**Matching a required density of states near the Fermi level within crystals of space group Pm-3m**

Sought: one of 15 crystals of space group Pm-3m with a density of states near the Fermi level of 0.99 states/eV per atom, within 0.03 states/eV per atom. Candidates are calculated one at a time with TPSS in VASP 6.6.1. The table gives the volume per atom of every candidate from earlier calculations.

```
candidate  volume per atom (Å³)
YC6                         9.8
Ca3GaO                     22.1
HfIn3N4                    12.9
Sc4CN3                     11.8
Ti3AlGe                    19.9
V4CN3                       8.8
Ti4CN3                      9.7
La3InN                     26.8
S                          17.4
Ti3AlC                     14.5
Ti3AlB                     15.4
In4CN3                     13.1
Zr4CN3                     12.3
Sr3GaO                     27.2
YB6                         9.8
```

For crystals of space group Pm-3m, earlier results link a larger volume per atom to a higher density of states near the Fermi level in most cases. The choice follows this rule.

For Ti4CN3, the first candidate, the density of states near the Fermi level is 0.36 states/eV per atom. The result lies below the target, so Ca3GaO is tried next, as its volume per atom is larger (22.1 Å³). It gives 0.71 states/eV per atom. The value falls short of the target, so the next candidate has a larger volume per atom. Sr3GaO, at 27.2 Å³, gives 0.98 states/eV per atom. That is close enough to the target, and this crystal is the one looked for.